This search finds the biaxial strain in the (010) plane for which the maximum zone-centre phonon frequency without LO shift of Si2N2O (Cmc2_1) equals 1082.62 cm⁻¹ within 2.00 cm⁻¹. Calculations: PET-OMAD-S+D3(BJ), UPET. The available settings are -3.6, -2.4, -1.2 and 0 %. No other settings can be run.

First run: 0 %, giving 1055.52 cm⁻¹.

After a first run at the end of the range that came out too low, only one direction is left. −1.2 % gives 1065.76 cm⁻¹.

From the last two runs, a straight line hits the target at roughly −3.2 %. At −3.6 %, the closest setting, the result is 1088.56 cm⁻¹.

The target lies between the results at −3.6 % and −1.2 %. So we try −2.4 %, between them. It gives 1078.48 cm⁻¹.

Neighbouring settings −3.6 % and −2.4 % bracket the target of 1082.62 cm⁻¹. Neither result is close enough. The nearer one is −2.4 %, with 1078.48 cm⁻¹. A straight line between them meets the target at about −2.9 %.

The following table gives every run in sequence.

| strain (%) | max. phonon at Γ, no LO shift (cm⁻¹) |
|---|---|
| 0 | 1055.52 |
| −1.2 | 1065.76 |
| −3.6 | 1088.56 |
| −2.4 | 1078.48 |